To find the shear strain between [001] and [100] at which the Fermi velocity of AlInBi2 (Pmmm) comes to 9.648 ×10⁵ m/s within 0.010 ×10⁵ m/s, we ran PBE calculations in VASP. Runs were only possible at 0, +1.8, +3.6 and +5.4 %.

Starting at 0 %, we obtained 9.688 ×10⁵ m/s. After the first run at the end of the range gave too high a value, the only settings left were on one side of it. We ran +3.6 % next. The result was 9.560 ×10⁵ m/s. A linear estimate from the last two runs gave about +1.1 %. At +1.8 %, the nearest available setting, the result was 9.649 ×10⁵ m/s. The value was within the tolerance, so we stopped after three runs.